Goal: a minimum direct gap of 1.67 eV for InAlN2 (P3m1), within 0.02 eV, by varying the strain along [0001] under uniaxial stress. All runs use GLLB-SC in GPAW 26.7.0. Before these calculations, each structure was relaxed with PBE. Only the settings -1, 0, +1 and +2 % are available for runs.

The first run, at +1 %, gives 1.79 eV.

To find the direction from a result that is too high, a second run is made at +2 %, giving 1.68 eV.

This is within the tolerance, so the search ends.